Targeting a specified minimum direct gap in BaMnSbF (P4/nmm) through control of pressure

Calculations with r2SCAN, performed in VASP 6.6.1, are used to determine the pressure at which the minimum direct gap of BaMnSbF (P4/nmm) equals 1.081 eV to within 0.005 eV. Within this study, a crystal can be evaluated at 0, 2, 4 and 8 GPa only.

The search begins at 0 GPa, where the result is 1.140 eV.

The first run used the extreme setting, and the value it gave is too high. Only settings on one side of the range remain, so 4 GPa is tried next. It gives 1.080 eV.

The target of 1.081 eV is thereby met within the tolerance, and the search stops here.

Interpolated between the runs, the setting that gives exactly 1.081 eV lies near 3.93 GPa.